### Search over biaxial strain in the (0001) plane for a target strain normal to the plane in Li2AgAuSn2 (P-6m2)

Calculations with PET-OMAD-S in UPET 0.3.1 determine at which biaxial strain in the (0001) plane the strain normal to the plane of Li2AgAuSn2 (P-6m2) comes to -0.5 % within 0.1 %. The available settings are limited to -2, -1, +1 and +2 %.

At +2 %, the first calculation yields -1.0 %. So far the result is too low. From physics, a crystal that is stretched in a plane usually gets thinner across it. This points to -1 %, and the run gives 0.5 %. From a straight line through the two most recent runs, the target lies at roughly +1.0 %. At +1 %, the closest available setting, we find -0.5 %. The search therefore ends after three runs, since the result falls within the tolerance.